Which of 14 crystals that contain cadmium comes to a mean nearest-neighbour distance of 2.687 Å, within 0.050 Å, was determined through successive r2SCAN calculations in VASP, one candidate per run.

The table below gives the known mean atomic mass of every candidate.

| candidate | mean atomic mass (u) |
|---|---|
| CdPb2Te2Se (I4mm) | 143.50 |
| CdSiAsP (Cc) | 61.60 |
| MgCd7Se2S6 (P3m1) | 72.59 |
| ZnAl3GaCdO8 (R3m) | 32.60 |
| Cd2Pb3Te5 (C2/m) | 148.44 |
| NaCdCO3F (P-6m2) | 30.63 |
| Zn2CdSeS2 (I-4m2) | 64.38 |
| La2MgCdAg4 (P4/mmm) | 105.75 |
| ZnCd7Se8 (P3m1) | 92.75 |
| Mg2Cd2Te3Se (Cm) | 91.90 |
| CdCu2SnSe4 (Aem2) | 84.26 |
| Cd4Te3Se (P4/mmm) | 113.93 |
| CdSnBiSb (I2_12_12_1) | 140.47 |
| CdHg3Te4 (R3m) | 153.07 |

Among crystals that contain cadmium, a higher mean atomic mass has in earlier results mostly gone with a larger mean nearest-neighbour distance, which served as a guide in choosing the next candidate.

For CdSnBiSb, the first crystal calculated, the mean nearest-neighbour distance is 2.852 Å.

As the value is above the target, Cd4Te3Se is chosen next for its lower mean atomic mass of 113.93 u, and it gives 2.918 Å.

With Cd4Te3Se, the result moved away from the target despite the rule of thumb, a sign that the mean atomic mass does not account for everything. Since the value exceeds the target, the next candidate is Mg2Cd2Te3Se, whose mean atomic mass is lower at 91.90 u. Its result is 2.716 Å.

This crystal is therefore the one that was sought, and the search ended there.